Screening films that contain iodine by surface energy

Which of 13 films that contain iodine has a surface energy of 0.088 J/m², within 0.010 J/m²? We calculate the surface energy for one candidate at a time, with PBEsol in VASP. The table below shows the mean nearest-neighbour distance for each candidate, taken from earlier calculations.

```
candidate,crystal structure,film,mean nearest-neighbour distance (Å)
PtI2(001),P2_1/c,6.7 Å,2.61
BiSI(010),Pnma,6.2 Å,2.71
AgI(110),rock salt,6.3 Å,2.92
RbKIBr(110),P4/mmm,3.5 Å,3.46
Cd2AsI(11-20),R3m,9.0 Å,2.63
BaSrI2F2(11-20),R-3m,6.4 Å,2.83
KI(001),rock salt,7.0 Å,3.47
InI(010),Cmcm,12.5 Å,3.19
KIO3(100),P2_1/m,8.3 Å,2.00
LiI(110),rock salt,10.5 Å,2.83
Zn2AsI(11-20),P3m1,8.3 Å,2.44
Hg2AsI(11-20),R3m,9.0 Å,2.59
CoNiSbI(11-20),P3m1,5.9 Å,2.47
```

The choice follows a trend from earlier results for films that contain iodine: a larger mean nearest-neighbour distance mostly comes with a lower surface energy. We start with BiSI(010). The result is 0.435 J/m². Above the target. Next comes KI(001), with a larger mean nearest-neighbour distance of 3.47 Å. It gives 0.094 J/m². So this crystal is the one we want. The search ends.